Searching crystals of space group Pmn2_1 for a target formation energy

Which of 15 crystals of space group Pmn2_1 has a formation energy of −2.4844 eV/atom, within 0.0900 eV/atom? We calculate the formation energy for one candidate at a time, with PBEsol in the unnamed plane-wave code. Earlier calculations give the mean nearest-neighbour distance of each candidate. The table lists them.

| candidate | mean nearest-neighbour distance (Å) |
|---|---|
| GaAlN2 | 1.9023 |
| GaAlAs2 | 2.4508 |
| GaAlSb2 | 2.6488 |
| GaAlP2 | 2.3588 |
| TiWO5 | 1.8033 |
| CuBiPCl | 2.3565 |
| MgCoO2 | 1.9283 |
| CoCuGe2 | 2.3441 |
| WMoC | 2.0956 |
| ZrPtSi2 | 2.5718 |
| Bi2IBrO2 | 2.4990 |
| NbMnGa2 | 2.6173 |
| Pt2SiGe | 2.4579 |
| NbVO4 | 1.9160 |
| HfNbB2 | 2.1382 |

Earlier results give a useful hint, at least for crystals of space group Pmn2_1. The mean nearest-neighbour distances and formation energies mostly move together. So a candidate with a larger mean nearest-neighbour distance likely has a higher formation energy.

The first candidate is Pt2SiGe. Its formation energy comes out at −0.6175 eV/atom.

Too high. GaAlN2 has a smaller mean nearest-neighbour distance, namely 1.9023 Å, so it comes next. It gives −1.0255 eV/atom.

That is too high. So the next crystal should have a smaller mean nearest-neighbour distance. We pick TiWO5, with 1.8033 Å. It gives −2.5052 eV/atom.

This crystal is the one that was sought, and the search stops.